The task is to find the thickness of a film with (110) faces at which Fe (bcc) has a net spin moment per atom of 2.63 μB, within 0.02 μB, using PBE calculations in VASP. The search is confined to 4, 8, 12 and 16 Å, as these are the only settings at which runs can be made.

The first run, at 12 Å, gives 2.33 μB. That is too low, and one run does not show which way to go, so a second run is made at 8 Å. It gives 2.48 μB. Heading the right way but not yet there, the next calculation goes on to 4 Å. It returns 2.64 μB. Close enough: the search is complete.